Question: at which strain along [0001] under uniaxial stress does the uniaxial stress of Cd4TeSe3 (P3m1) reach 0.9 GPa, within 0.2 GPa? Calculations with PBEsol in the unnamed code are used to answer it. Runs are available only at -3, -1.5, +1.5 and +3 %.

Run 1 was made at -1.5 % and gave -0.8 GPa.

Current result: too low. It is known that more stretching needs more tensile stress. That points to +1.5 %, which gives 0.8 GPa. Since this is within tolerance, the search ends after two runs.